## Finding a target work function among films that contain oxygen

Which of 11 films that contain oxygen has a work function of 1.2 eV, within 0.2 eV? I calculated the work function with revPBE in SIESTA 5.4.2, one candidate at a time. Values of the mean nearest-neighbour distance from earlier calculations are available for all candidates. They are listed here.

```
candidate          crystal structure                     film  mean nearest-neighbour distance (Å)
AuO2(001)                          –   7 Å, Au at the surface                                2.123
TcO2(010)                     P2_1/c                    7.1 Å                                1.937
Cu2AuO6(001)                       –   7 Å, Cu at the surface                                2.028
Ba2IrO4(001)                       –  13 Å, Ba at the surface                                2.248
BaSrIrO4(001)                      –  13 Å, Sr at the surface                                2.228
Ti3Sn3Se2O10(010)                  –  10 Å, Se at the surface                                2.072
Sr2VO4(001)                   I4/mmm                    6.4 Å                                2.160
Ti3Sn3S2O10(010)                   –   10 Å, S at the surface                                2.056
Ag2AuO6(001)                       –   7 Å, Ag at the surface                                2.107
LaCuSbO(101)                  P4/nmm                    7.6 Å                                2.413
BaIrPbO4(001)                      –  13 Å, Pb at the surface                                2.224
```

I relied on a trend seen in earlier results for films that contain oxygen: where the mean nearest-neighbour distance is larger, the work function mostly falls.

The first candidate is Ti3Sn3S2O10(010), and its work function comes out as 5.6 eV. The result lies above the target, so the next candidate was Ba2IrO4(001), with a larger mean nearest-neighbour distance of 2.248 Å. Its result is 1.1 eV. I therefore take this crystal as the answer to the search, after two runs in total.